# Share of Si replaced by C and the maximum zone-centre vibration frequency of Si (diamond)

The share of Si replaced by C is sought at which the maximum zone-centre vibration frequency of Si (diamond) comes to 690 cm⁻¹, within 40 cm⁻¹. The maximum zone-centre vibration frequency is calculated with PBEsol in GPAW. Restriction: the setting is limited to 0, 37.5, 50, 87.5 and 100 %.

Run 1 (100 %): 1307 cm⁻¹. Since the first run already sat at an end of the range and came out too high, every remaining candidate lies on one side of it. Next: 50 %. Result: 812 cm⁻¹.

A straight line through the last two runs reaches the target at about 38 %. The nearest available setting is 37.5 %, which gives 675 cm⁻¹. That meets the target of 690 cm⁻¹ within the tolerance, so no further run is needed.

Table of runs, in the order performed:

| share replaced (%) | max. vibration at Γ (cm⁻¹) |
|---|---|
| 100 | 1307 |
| 50 | 812 |
| 37.5 | 675 |